The task is to find a crystal among 13 crystals that contain sodium whose band gap is 2.276 eV. A deviation of 0.100 eV is allowed. We calculate one candidate after another with r2SCAN+D3(BJ) in GPAW. The crystal structures were relaxed beforehand with PBE.

We already have the mean atomic mass of each candidate. The table shows these values.

| candidate | structure | mean atomic mass (u) |
|---|---|---|
| Na3PS4 | P-42_1c | 28.52 |
| KNaTe2H2 | Pm | 53.22 |
| BaNaSrLiH6 | F-43m | 26.09 |
| NaCu2AuHg2I8 | F222 | 125.96 |
| KNa2Te3 | P-62m | 77.98 |
| Na4Tl3Cd | P-4m2 | 102.19 |
| NaCuO | P4/mmm | 34.18 |
| KNa2S3 | Amm2 | 30.21 |
| NaAgO | half-Heusler | 48.95 |
| NaInO | half-Heusler | 51.27 |
| Ba3Na2SrLi2H12 | P-4m2 | 28.58 |
| Ba2NaLiH6 | Fm-3m | 31.06 |
| NaSr2LiH6 | Fm-3m | 21.12 |

Among crystals that contain sodium, a higher mean atomic mass mostly goes with a smaller band gap. This is known from earlier results. It guides the choice of candidates.

First comes NaCu2AuHg2I8. The calculated band gap is 0.780 eV. Too low. We move to a lower mean atomic mass and choose KNa2Te3 (77.98 u). The result is 0.000 eV. Here the rule of thumb does not hold. The result for KNa2Te3 went the wrong way. The mean atomic mass is not the only thing that counts. We try further candidates. We are below the target. Next is NaSr2LiH6, with a lower mean atomic mass of 21.12 u. Its result is 2.319 eV. The result is close enough to the target. This crystal is the answer.